## Selecting from crystals that contain indium a crystal with a wanted volume per atom

Among 10 crystals that contain indium, we seek a volume per atom of 26.4 Å³, within 0.6 Å³. Each trial is one PBEsol calculation in VASP 6.6.1.

The mean atomic mass of each candidate is already known:

```
candidate      structure  mean atomic mass (u)
GaIn3S4             Cmmm                 67.80
InGeSbTe4          I-4m2                117.09
Li2InPt            F-43m                 80.95
Sr4AlIn3Sn4         P3m1                 99.73
Ga2InSb3              Cm                103.26
Li7InO4             C2/m                 18.95
In4NiAg6Au            Cm                113.51
CaIn2        cubic Laves                 89.91
Ga3In3As2N4           Cm                 63.29
In4SbAsN2           Pmm2                 85.50
```

Earlier results for crystals that contain indium show mean atomic mass and volume per atom mostly rising together: a higher mean atomic mass, a larger volume per atom. The next candidate is chosen accordingly.

We start with GaIn3S4: 21.1 Å³.

Since the value is too low, CaIn2 follows, its mean atomic mass being higher at 89.91 u. It yields 26.3 Å³.

Its value matches 26.4 Å³ within the tolerance, so this is the crystal looked for.